### Adjusting biaxial strain in the (0001) plane to reach a target maximum zone-centre phonon frequency without LO shift in SnSeS (P3m1)

At which biaxial strain in the (0001) plane does SnSeS (P3m1) have a maximum zone-centre phonon frequency without LO shift of 301.7 cm⁻¹, to within 1.0 cm⁻¹? Calculations with PBE+D3(BJ) in VASP 6.6.1 are used to answer this. Runs are possible only at the following settings: -1.5, -0.75, 0, +0.75 and +1.5 %.

At 0 %, the first result is 306.9 cm⁻¹.

That is too high, and one run does not show which way to go, so a second run follows at +0.75 %. It gives 301.1 cm⁻¹.

This lies within the tolerance, so the search ends here.

Exactly 301.7 cm⁻¹ would correspond to about +0.672 %, interpolated between the runs.